Locating a crystal with a specified mean nearest-neighbour distance among crystals of space group R3m

The aim is to find, among 8 crystals of space group R3m, one with a mean nearest-neighbour distance of 2.4809 Å within 0.0100 Å. Candidates are calculated one by one using PET-MAD-S 1.6+D3(BJ) in UPET.

For all candidates, the mean atomic mass is available in advance:

| candidate | mean atomic mass (u) |
|---|---|
| In7Sb4P3 | 99 |
| Zn2PI | 72 |
| Hg2TeSe | 152 |
| BiSb | 165 |
| Ga2TeSe | 87 |
| MoAsF | 63 |
| Al3Ga4As7 | 63 |
| AlIn4P5 | 64 |

The search draws on a trend seen in earlier results for crystals of space group R3m, where a higher mean atomic mass mostly comes with a larger mean nearest-neighbour distance.

First, In7Sb4P3 is calculated, giving 2.6492 Å. Too high. The next choice is AlIn4P5, whose mean atomic mass of 64 u is lower, and it yields 2.4832 Å. With this result inside the tolerance, the crystal sought has been found.